## Tuning the volume per atom of CoNi2PdSi8 (Cm) by biaxial strain in the (010) plane

To establish the biaxial strain in the (010) plane at which the volume per atom of CoNi2PdSi8 (Cm) equaled 13.491 Å³ to within 0.020 Å³, a series of PBEsol calculations was run in SIESTA 5.4.2. Only the settings -0.8, 0, +0.8 and +1.6 % were available for the calculations.

At 0 %, the initial run resulted in 13.607 Å³. The next step followed from the fact that stretching a crystal usually gives it more volume. Given that the value so far was too high, -0.8 % was evaluated and produced 13.492 Å³. With this value within the tolerance, the search ended.